## Finding a crystal with a set surface energy among films that contain sulfur

To find a surface energy of 2.13 J/m², within 0.04 J/m², among 11 films that contain sulfur, we calculate the surface energy of single candidates in turn, with PBEsol in GPAW.

The mean nearest-neighbour distance of each candidate is known from earlier calculations and is listed below.

```
candidate       crystal structure    film  mean nearest-neighbour distance (Å)
Zn3SeS2(010)                 Imm2  11.6 Å                                 2.30
Ag2S(010)                    Cmcm   3.5 Å                                 2.37
Y2SO2(11-20)                P-3m1   5.6 Å                                 2.29
FeS2(100)                    Pnnm  11.0 Å                                 2.15
Ga3SbS4(100)               I4/mmm   8.1 Å                                 2.56
CdS(10-10)               wurtzite   7.1 Å                                 2.45
Zn3TeSeS(100)                Imm2   4.0 Å                                 2.34
MgZn2S3(11-20)               P3m1   3.9 Å                                 2.25
LuCuS2(11-20)                P3m1   5.7 Å                                 2.32
Mg2SeS(010)                  Pmmn   5.3 Å                                 2.57
AlAgSeS(010)                   Cc   4.1 Å                                 2.34
```

Among films that contain sulfur, a larger mean nearest-neighbour distance has mostly gone together with a lower surface energy in earlier results, and this guides our choice.

Our first candidate, CdS(10-10), has a surface energy of 0.38 J/m². Too low, then, and so the next candidate should have a smaller mean nearest-neighbour distance. We take FeS2(100) (2.15 Å) and find 2.15 J/m². This value is within the tolerance, so this crystal is the one we wanted.